**Search over share of Ti replaced by Nb for a target Young's modulus of Ti3Al5Co4 (Pm)**

The target was a Young's modulus of 109.4 GPa, within 1.0 GPa, for Ti3Al5Co4 (Pm), to be reached by choosing the share of Ti replaced by Nb. The calculations were done with SevenNet-0 in SevenNet. The settings open to the runs were limited to 0, 33.3, 66.7 and 100 %.

The starting point was 66.7 %, where the value came out as 125.3 GPa.

The value exceeded the target, and one run alone gave no direction. A run at 33.3 % followed and gave 114.7 GPa.

Continuing the same way, the next run was made at 0 %, giving 109.2 GPa.

That value was close enough to 109.4 GPa, and the search stopped there, having taken three runs.